Question: which of 14 crystals that contain silicon has an elastic constant C12 of 61 GPa, within 4 GPa? The elastic constant C12 is calculated for one candidate at a time with PET-MAD-S 1.6 in UPET 0.3.1.

Volume per atom of each candidate, from earlier calculations:

```
candidate,volume per atom (Å³)
SiSn (P-3m1),26.969
TiNbSi2 (P-6m2),15.472
Si4GePb (P3m1),23.707
Nb2Mo2Si7Ge (P4mm),14.069
SiPbP2 (I-42d),22.894
Al2CuSiN4 (P-6m2),9.895
ZrSi3GeSnN8 (R3m),10.249
Ca2Si3B (R32),18.303
NbVSiC (R3m),12.758
Zn2Si (antifluorite),16.875
TiAgPdSi (F-43m),15.043
Si3Ge5Pb2 (I-4m2),25.236
TiNbSi2 (R-3m),16.442
NbW2Si5Ge (I4mm),13.953
```

The choice of candidate relies on earlier results for crystals that contain silicon, in which a larger volume per atom mostly came with a lower elastic constant C12.

Starting with Ca2Si3B, the elastic constant C12 comes out as 51 GPa.

A smaller volume per atom should raise the result. Candidate Zn2Si (16.875 Å³) gives 61 GPa.

The target was 61 GPa, and this crystal meets it. Search stopped after two runs.